I wanted to find, among 12 crystals of three elements, one with a transverse speed of sound of 3.241 km/s give or take 0.100 km/s. Each candidate was calculated in turn with PET-MAD-S 1.6 in UPET.

The table below lists the mean nearest-neighbour distance of every candidate, as known from earlier calculations.

\begin{tabular}{lr}
\hline
candidate & mean nearest-neighbour distance (Å) \\
\hline
Al7AsP6 (Cm) & 2.376 \\
Al4CuMo (I4/mmm) & 2.580 \\
HfTa3C4 (Pmmm) & 2.236 \\
Al3Cu3Ag (R3m) & 2.620 \\
AuPdPb8 (C222) & 2.915 \\
Mg2AsBr (R3m) & 2.549 \\
ZrAlB4 (Pmmm) & 1.998 \\
Pb5Te4S (I4/mmm) & 3.141 \\
K4ZnAs2 (R-3m) & 2.905 \\
TaNbSi2 (P4/mmm) & 2.556 \\
Ga3BP4 (P-43m) & 2.160 \\
KSn2As2 (R-3m) & 2.825 \\
\hline
\end{tabular}

For crystals of three elements, earlier results show that those with a larger mean nearest-neighbour distance mostly have a lower transverse speed of sound, so I used that to guide the choice.

First I calculated Mg2AsBr and got 2.073 km/s. To bring the value up, HfTa3C4 is chosen for its smaller mean nearest-neighbour distance (2.236 Å). Result: 3.204 km/s. This is the one, and the search ends here.